Here the search runs over crystals, not settings: 10 crystals of three elements, each calculated in turn with LDA in Quantum ESPRESSO, until one has a refractive index of 3.0 within 0.1.

From earlier calculations we already know the band gap for each candidate:

| candidate | band gap (eV) |
|---|---|
| LiTaO3 (R3c) | 3.8 |
| SrHfO3 (cubic perovskite) | 3.8 |
| Al2CdTe4 (I-4) | 1.5 |
| HfPtGe (half-Heusler) | 1.2 |
| MgBe2N2 (P-3m1) | 4.2 |
| KNbO3 (P4mm) | 1.6 |
| CsK3Cl4 (Im-3m) | 4.9 |
| LiHO (P4/nmm) | 4.2 |
| Si2GeN4 (R3m) | 2.5 |
| MgZnO2 (P-4m2) | 2.0 |

In earlier results for crystals of three elements, the refractive index mostly falls as the band gap rises, so a larger band gap points to a lower refractive index. This guides our choice.

The calculation for KNbO3, the first candidate, gives 2.4. Since the value is too low, the next candidate has a smaller band gap: HfPtGe with 1.2 eV, giving 4.1. Draw a straight line through the last two results: it reaches the target at a band gap of about 1.5 eV. Among those left, Al2CdTe4 with 1.5 eV is nearest. Its result is 3.0. That matches 3.0 closely enough, and we have found our crystal.